### Strain along [100] under uniaxial stress required for a target minimum direct gap in ScGaN2 (P-4m2)

Sought: the strain along [100] under uniaxial stress that gives ScGaN2 (P-4m2) a minimum direct gap of 3.470 eV ± 0.010 eV. Method: G0W0@PBEsol. Program: VASP. The crystal structures were relaxed beforehand with PBEsol. Calculations are available only at 0, +1.5, +3 and +4.5 %.

The first run, at +1.5 %, gives 3.682 eV. This is too high. The direction of the dependence is not yet known, so a second run is made at 0 %. It gives 3.764 eV. A straight line through the last two runs reaches the target at about +5.4 %. The nearest available setting is +4.5 %, which gives 3.471 eV. This satisfies the tolerance for the target value 3.470 eV, and the search ends after three runs.